The question was which of 11 sheets that contain silicon had a band gap of 4.008 eV, within 0.090 eV. The band gap was calculated for one candidate at a time with rVV10 in the unnamed plane-wave code.

Earlier calculations had given the mean nearest-neighbour distance for each candidate, listed in the table below.

\begin{tabular}{lrr}
\hline
candidate & form & mean nearest-neighbour distance (Å) \\
\hline
Si2Te & 3 layers & 2.447 \\
Si6GeSn2PbC6 & 2 layers & 2.027 \\
SiBiTe3 & 2 layers & 2.647 \\
MgSiTe3 & 3 layers & 2.824 \\
ScSiSe3 & 4 layers & 2.403 \\
In2SiS3 & single layer & 2.397 \\
Cr2SiGeSe6 & single layer & 2.410 \\
SiSnTe & 2 layers & 2.961 \\
SiSbTe3 & 4 layers & 2.636 \\
Cr2SiGeTe6 & single layer & 2.594 \\
Al2Si4O11 & 2 layers & 1.644 \\
\hline
\end{tabular}

The search was guided by a trend seen earlier for sheets that contain silicon: where the mean nearest-neighbour distance was larger, the band gap was mostly smaller.

Cr2SiGeSe6 was calculated first. Its band gap was 0.882 eV. The value lay below the target, so Al2Si4O11, with a smaller mean nearest-neighbour distance (1.644 Å), followed. It gave 4.011 eV. This crystal matched the target of 4.008 eV, and the search was ended after two runs.